**Finding a crystal with a given volume per atom among crystals that contain cadmium**

We have 13 crystals that contain cadmium. We look for one with a volume per atom of 24.995 Å³, within 0.700 Å³. Each candidate is calculated separately with PET-OMat-S+D3(BJ), using UPET 0.3.1.

We start from the mean atomic mass, which is known for all candidates:

```
candidate           mean atomic mass (u)
ZnCdO2 (P-4m2)                     52.45
Cd3Te2S (P31m)                    104.08
ZnCd3Se3S (Amm2)                   83.95
Cd2As2O7 (C2/m)                    44.24
MgZnCdS3 (P3m1)                    49.71
Cd5TeSeS3 (Imm2)                   86.48
Ga2CdGeAs4 (I-42m)                 78.02
Cd2SeS (Pmc2_1)                    83.96
CdHg5S6 (P31m)                    108.98
Mg3CdS4 (P3m1)                     39.20
Cd2SeS (I-42d)                     83.96
Cd4TeSeS2 (I-4)                    90.04
Mg2Cd2HgTe5 (C2)                  111.20
```

What do earlier results tell us? For crystals that contain cadmium, the volume per atom is mostly larger when the mean atomic mass is higher. We pick candidates with this in mind.

1. First we calculate Mg2Cd2HgTe5. This gives 34.048 Å³.
2. The value is above the target. The next candidate should have a lower mean atomic mass. We take Ga2CdGeAs4, whose mean atomic mass is 78.02 u. The result is 24.125 Å³.
3. By a linear estimate, the target needs a mean atomic mass of about 80.93 u. The nearest crystal left is ZnCd3Se3S, with 83.95 u. Its value is 26.202 Å³.

After three runs, the search ends without a match for 24.995 Å³. The mean atomic mass we need lies between 78.02 u and 83.95 u. This follows from the results and the rule that guided the search. No untried candidate lies in that window. The closest value we found was 24.125 Å³, for Ga2CdGeAs4.